# Determining the pressure needed for a given lattice parameter b of Al3Cu2Rh (Fmm2)

Our question concerns Al3Cu2Rh (Fmm2): for which pressure is its lattice parameter b equal to 9.162 Å, within a tolerance of 0.040 Å? We answer it by calculation, using GPAW with PBEsol. It should be kept in mind that runs are possible at 0, 2.5, 5 and 10 GPa and at no other settings.

To begin with, we try 5 GPa, and the result is 9.060 Å. The current value is too low. From physics we expect the following: pressure usually shortens the lattice parameters. Following this, we continue with 2.5 GPa and obtain 9.161 Å. Since this value is close enough to the target of 9.162 Å, the search is complete. It took two runs.